Finding the strain along [110] under uniaxial stress that gives SiO2 (I-42d) a chosen volume per atom

For SiO2 (I-42d) I look for the strain along [110] under uniaxial stress at which the volume per atom comes to 15.43 Å³, within 0.03 Å³, using PBEsol calculations in the unnamed code. My calculations are limited to the following settings: 0, +1, +2 and +3 %.

At +1 % I obtain 15.34 Å³. So far the result is too low, and I know that stretching a crystal usually gives it more volume. That points me to +3 %. It gives 15.65 Å³.

A linear estimate based on the last two runs points to about +1.6 %. At +2 %, the nearest available setting, the result is 15.49 Å³. I end the search without a match. Settings +1 % and +2 % bracket 15.43 Å³, yet both miss it by more than the tolerance. I report +2 %, the closer one, with 15.49 Å³, and note that linear interpolation puts the target near +1.6 %.